This section follows a search through 14 crystals of space group C2/m that contain oxygen for a band gap of 2.17 eV, with a tolerance of 0.20 eV, where each candidate was calculated in turn with r2SCAN in the unnamed plane-wave code. The following table gathers the formation energy of the candidates, taken from earlier calculations.

| candidate | formation energy (eV/atom) |
|---|---|
| Ba2Cu2O3 | -1.836 |
| ScZn2Al2InO8 | -2.618 |
| MgAs2O6 | -1.598 |
| Sr2HfSnO6 | -3.078 |
| Y2ScAg3O6 | -2.485 |
| YSc2Cu3O6 | -2.589 |
| LiAu7O4 | -0.233 |
| Bi4AsIO4 | -0.914 |
| Al2Ga2SiO8 | -2.700 |
| V3WO8 | -2.565 |
| Ta3WO8 | -2.593 |
| LaInCu2O4 | -1.850 |
| TlCu7O4 | -0.503 |
| Mg4Zn2CdO7 | -2.268 |

The choice of candidates was guided by a trend seen earlier for crystals of space group C2/m that contain oxygen: where the formation energy is higher, the band gap is mostly smaller.

For LaInCu2O4, the first candidate, the calculated band gap is 1.48 eV. Being too low, the result leads to Mg4Zn2CdO7, a candidate with a lower formation energy of -2.268 eV/atom. Its calculation gives 2.29 eV. This is the crystal the search was looking for, so no further candidates were examined.